For Zr2Si2SO7 (Cm), I'm looking for the share of Zr replaced by Sn that gives an effective hole mass of 1.11 mₑ ± 0.02 mₑ, using r2SCAN in GPAW. The settings we could run are 0, 50, 75 and 100 %. Nothing in between was computed.

First run at 50 %: 1.37 mₑ. Above target. To see which way to go, the next run is at 0 %, with 1.58 mₑ.

Moving away from the target means turning back. At 75 % the result is 1.27 mₑ. That moved toward the target but fell short. The next run, at 100 %, gives 1.12 mₑ. Good enough. The search ends here, after four runs in total.